Our goal is a crystal with a formation energy of −0.94 eV/atom, within 0.05 eV/atom, among 15 crystals that contain sulfur. With PBEsol in GPAW 26.7.0, we calculate one candidate at a time until we find one.

The following table shows the known mean atomic mass of all candidates.

```
candidate,mean atomic mass (u)
ZnHg2SeS2 (Imm2),101.6
MgZn3S4 (Pmc2_1),43.6
MgHg5S6 (P3m1),101.6
In2Cu2TeS3 (C2),72.6
Ta3SbS10 (P4mm),70.4
Li2In2Te3S (C2),82.3
Al2TeS2 (I4_1md),49.1
NaLiY2S4 (Cm),42.0
ZnHg2SeS2 (I-4m2),101.6
LiScSeS (P3m1),40.7
Cr5Te5S3 (Cm),76.5
CdAg2SiS4 (I-42m),60.6
Ge4SeS7 (R3m),49.5
Ge4Te2SeS (Cm),82.1
Mg3ZnS4 (Pm-3m),33.3
```

Since earlier results for crystals that contain sulfur show that those with a higher mean atomic mass mostly have a higher formation energy, we let the mean atomic mass guide our choice. The first candidate is LiScSeS, and the calculation gives −1.52 eV/atom. Because the value is below the target, we look for a higher mean atomic mass and take Ta3SbS10 (70.4 u). Its result is −0.29 eV/atom. A straight line through the last two results puts the target at a mean atomic mass of about 54.7 u. Of the candidates left, Ge4SeS7 is closest, at 49.5 u. It gives −0.26 eV/atom. Contrary to the rule of thumb, Ge4SeS7 takes us further from the target. Clearly the mean atomic mass does not decide everything, and the search goes on. Since we are above the target, the next candidate should have a lower mean atomic mass. We choose NaLiY2S4, whose mean atomic mass is 42.0 u, and get −1.89 eV/atom. A straight line through the last two results puts the target at a mean atomic mass of about 46.4 u. Nearest remaining: Al2TeS2 (49.1 u), which gives −0.86 eV/atom. From the last two results, a linear estimate gives a mean atomic mass of roughly 48.5 u. Among the candidates left, MgZn3S4 is nearest with 43.6 u. The result is −0.97 eV/atom. With this result the search is over, because this crystal is the one being sought.